Which of the 12 crystals of three elements has an electronic permittivity of 7.947, within 0.100, is found by calculating candidates in turn with PBEsol in ABINIT 10.8.3.

From earlier calculations, the band gap of every candidate is known. The values are:

```
candidate,structure,band gap (eV)
YScN2,P3m1,1.2
GaBN2,P3m1,3.3
YAlN2,P3m1,1.8
Cs2BrCl,R-3m,4.5
YGaN2,P-4m2,0.4
B3PN2,I-4m2,1.1
Rb2PdC2,P-3m1,1.5
K2PdC2,P-3m1,1.3
SrMg2N2,P4mm,1.2
GaAl3N4,Pm-3m,1.8
HfSnO4,Cmmm,2.3
BaLiH3,cubic perovskite,2.1
```

The choice is guided by earlier results for crystals of three elements: in these, a larger band gap mostly comes with a lower electronic permittivity.

First candidate: HfSnO4, with 4.553.

To raise the result, B3PN2 is taken next, with a smaller band gap of 1.1 eV. It gives 7.952.

The tolerance is met, and the search ends with this crystal.